At which strain along [1-100] under uniaxial stress does the minimum direct gap of S (P3_221) reach 2.02 eV, within 0.01 eV? We answer this with PBE+D3(BJ) calculations in Quantum ESPRESSO 7.5. Runs are possible only at -3, -1.5, 0, +1.5 and +3 %.

First run: 0 %, giving 2.07 eV.
Too high. A second run at -1.5 % is needed to see the trend. It gives 2.04 eV.
From a straight line through the last two points, the target lies at about -2.5 %. The run at -3 % gives 2.02 eV.
The target is met within the tolerance, and the search is complete.